The question is at which biaxial strain in the (0001) plane the in-plane stress of Ge3Sn (P-3m1) comes to -0.7 GPa, within 0.1 GPa. It is settled by SevenNet-l3i5 calculations run in SevenNet. We can run at -1.6, -0.8, +0.8 and +1.6 %, nothing in between.

A first calculation at +0.8 % yields 0.6 GPa. Next run: -1.6 %, chosen because the value is too high and more stretching needs more tensile stress. It gives -1.4 GPa. By a straight line through the last two points, the target lies at about -0.76 %. The run at -0.8 %, the closest setting available, gives -0.7 GPa. The search ends with this run, as the result lies within the tolerance.

Table of these runs, chronological:

```
strain (%)	in-plane stress (GPa)
0.8	0.6
-1.6	-1.4
-0.8	-0.7
```